Calculations with PBE in VASP 6.6.1 are used to find the shear strain between [001] and [110] for which SiO2 (rutile) attains a mean nearest-neighbour distance of 1.7590 Å, to within 0.0010 Å. The settings considered here are restricted to 0, +2.25, +4.5 and +6.75 %.

At 0 %, a value of 1.7750 Å is obtained.

The first calculation used the setting at one end of the range and gave a value above the target. The search was accordingly restricted to the remaining side, where +2.25 % yielded 1.7668 Å.

A straight line through the last two runs reaches the target at about +4.4 %. The nearest available setting, +4.5 %, gives 1.7589 Å.

This lies within the tolerance, and the search was concluded after three runs.